You wanted to know which of the 10 films that contain vanadium has a surface energy of 3.49 J/m², within 0.10 J/m². Since the surface energy has to be calculated for one candidate at a time, I ran them one after another with r2SCAN in the unnamed code.

For each candidate, the mean nearest-neighbour distance is known from earlier calculations. Here they are:

<table>
<tr><th>candidate</th><th>crystal structure</th><th>film</th><th>mean nearest-neighbour distance (Å)</th></tr>
<tr><td>VIr3(311)</td><td>Cu3Au type</td><td>6.9 Å</td><td>2.5242</td></tr>
<tr><td>VSbO4(100)</td><td>I-4m2</td><td>3.9 Å</td><td>1.7941</td></tr>
<tr><td>V8N(100)</td><td>P4_2/mnm</td><td>17.2 Å</td><td>2.1989</td></tr>
<tr><td>TaVO5(100)</td><td>Pmn2_1</td><td>3.8 Å</td><td>1.7508</td></tr>
<tr><td>TiV2C2(11-20)</td><td>R-3m</td><td>8.8 Å</td><td>1.9754</td></tr>
<tr><td>NbVO4(110)</td><td>I4_1md</td><td>4.7 Å</td><td>1.8612</td></tr>
<tr><td>Nb2V2CN3(100)</td><td>Imm2</td><td>7.2 Å</td><td>2.0323</td></tr>
<tr><td>V8Pt(101)</td><td>I4/mmm</td><td>8.6 Å</td><td>2.4559</td></tr>
<tr><td>VB2(10-11)</td><td>P6/mmm</td><td>3.9 Å</td><td>1.8480</td></tr>
<tr><td>V2O5(100)</td><td>Pmmn</td><td>5.3 Å</td><td>1.6634</td></tr>
</table>

Earlier results for films that contain vanadium show that those with a larger mean nearest-neighbour distance mostly have a higher surface energy, and I used this to guide the choice. For Nb2V2CN3(100), the first one I calculated, the result was 3.01 J/m². Being too low, the result pointed to a crystal with a larger mean nearest-neighbour distance. That was V8N(100), at 2.1989 Å, with a result of 2.93 J/m². Contrary to the rule of thumb, V8N(100) took the value further from the target, which shows that the mean nearest-neighbour distance does not decide everything. The search went on nonetheless. To bring the value up, the next candidate needed a larger mean nearest-neighbour distance, so I took V8Pt(101) (2.4559 Å), which gave 2.86 J/m². The result for V8Pt(101) moved away from the target, against the rule of thumb, so the mean nearest-neighbour distance is clearly not all that counts. I carried on with the search from there. Being too low, the result pointed to a crystal with a larger mean nearest-neighbour distance. That was VIr3(311), at 2.5242 Å, with a result of 3.43 J/m². This is therefore the crystal the search was meant to find, reached after four runs.